We are looking among 10 crystals of four elements for one with a maximum zone-centre phonon frequency without LO shift of 227.4 cm⁻¹, give or take 10.0 cm⁻¹. Candidates are calculated one by one with PBE in GPAW 26.7.0.

From earlier calculations, the candidates have the following values of bulk modulus:

| candidate | structure | bulk modulus (GPa) |
|---|---|---|
| SnPb2SeS2 | P3m1 | 40.89 |
| Cs2InAgBr6 | Fm-3m | 21.80 |
| GaBSbAs | R3m | 75.27 |
| Al2InAs2N | I-4m2 | 79.59 |
| K2Na2PBr | P4mm | 14.99 |
| LiMgHgPd | F-43m | 71.84 |
| GaIn2Sb2As | Imm2 | 41.93 |
| CdHgSeS | Pmm2 | 47.66 |
| Ca4TeCI2 | C2/m | 26.70 |
| CuAuHgI4 | P222 | 15.42 |

Earlier work on crystals of four elements gives a useful rule of thumb: higher bulk modulus, mostly higher maximum zone-centre phonon frequency without LO shift. That is what steers the next pick.

First up is Al2InAs2N, with a maximum zone-centre phonon frequency without LO shift of 428.8 cm⁻¹.

That is too high, so we move to a crystal with a lower bulk modulus: CdHgSeS, at 47.66 GPa. It gives 233.5 cm⁻¹.

The search is done, since this crystal is the match. Total: two runs.